### Tuning the density of Y2TaNbO8 (Immm) by pressure

To find the pressure at which Y2TaNbO8 (Immm) has a density of 6.532 g/cm³ within 0.030 g/cm³, runs at several settings are calculated with PBE in VASP. Calculations are available only at 0, 5, 10 and 20 GPa.

Starting at 0 GPa, the result is 5.942 g/cm³.

The value found up to this point is too low. Pressure raises the density, so the search moves to 5 GPa, where the result is 6.113 g/cm³.

A linear estimate from the two latest runs gives about 17.3 GPa. Running at 20 GPa, the closest available setting, yields 6.543 g/cm³.

That is close enough to the target of 6.532 g/cm³, and the search stops here.